The aim is to find, among 10 crystals that contain silver, one with a maximum zone-centre phonon frequency without LO shift of 1473.0 cm⁻¹, within 60.0 cm⁻¹. Candidates are calculated one after the other with PET-MAD-S 1.6+D3(BJ) in UPET.

Earlier calculations give the volume per atom of each candidate:

| candidate | volume per atom (Å³) |
|---|---|
| AgC2N3 (Cmcm) | 13.587 |
| CaAg2H2Cl2 (P4/mmm) | 20.968 |
| LuAgNF (R3m) | 14.539 |
| Na4AgBr2F3 (Immm) | 17.822 |
| ScAg2AsS4 (P2/m) | 18.966 |
| LiAgCl2 (Pmn2_1) | 22.784 |
| GaAgTeS (R3m) | 25.934 |
| Ca2AgSb (Heusler) | 26.059 |
| Mg2AgSb (Heusler) | 20.410 |
| NaIn2AgS4 (C2/m) | 20.283 |

For crystals that contain silver, earlier results link a larger volume per atom to a lower maximum zone-centre phonon frequency without LO shift in most cases. Candidates are chosen with this in mind.

1. The first candidate is ScAg2AsS4. Its maximum zone-centre phonon frequency without LO shift comes out as 297.5 cm⁻¹.
2. Too low. A crystal with a smaller volume per atom is chosen, LuAgNF (14.539 Å³), and gives 491.3 cm⁻¹.
3. The value is too low. The candidate AgC2N3 has a smaller volume per atom, 13.587 Å³, and its result is 2329.7 cm⁻¹.

Outcome: no crystal found. Taken together, the results and the search rule put the expected volume per atom between 13.587 Å³ and 14.539 Å³. None of the candidates not yet computed falls in this interval. Closest value obtained: 2329.7 cm⁻¹, for AgC2N3.